# A target effective electron mass among crystals that contain gallium

Calculations with PBEsol in VASP 6.6.1 search 11 crystals that contain gallium for an effective electron mass of 0.087 mₑ, within 0.010 mₑ. One candidate is calculated at a time.

The table lists the candidates with their band gap. The values come from earlier calculations.

| candidate | band gap (eV) |
|---|---|
| LiGaSnS4 (I-4) | 2.27 |
| Al2GaInN4 (P-6m2) | 1.33 |
| AlGa3In4P8 (P3m1) | 0.84 |
| BaAlGaCl2O3 (P-62c) | 3.17 |
| Na2AlGaF8 (Amm2) | 5.63 |
| Ga4Te2Se3S (Cm) | 1.52 |
| Ga2Se2S (Cm) | 0.50 |
| GaAlN2 (Pmc2_1) | 2.98 |
| AlGaIn4P6 (P1) | 0.99 |
| Ga6SbAsP4 (Pm) | 0.44 |
| GaIn2BAs4 (I-4) | 0.44 |

Earlier results for crystals that contain gallium suggest a rule. A larger band gap mostly comes with a larger effective electron mass. Candidates were chosen with this in mind. The first candidate is Ga4Te2Se3S. Its effective electron mass is 0.329 mₑ. This exceeds the target. Ga6SbAsP4 is chosen next, since its band gap of 0.44 eV is smaller. The result is 0.077 mₑ. The crystal meets the condition. The search took two runs.